Tuning of the volume per atom of MgO (rock salt) by biaxial strain in the (111) plane

For MgO (rock salt), the biaxial strain in the (111) plane giving a volume per atom of 9.55 Å³ within 0.02 Å³ is located with PET-OMAD-S calculations in UPET 0.3.1. Calculations can be carried out only at -1, 0, +1 and +2 %.

At 0 %, a value of 9.38 Å³ is obtained. It is known that stretching a crystal usually gives it more volume. With the current value too low, +2 % was therefore chosen next, and 9.70 Å³ was obtained. From a straight line through the last two results, the target is expected at about +1.1 %. The run at +1 %, the nearest possible, gives 9.54 Å³. Since the target is reached within the tolerance, the search is complete.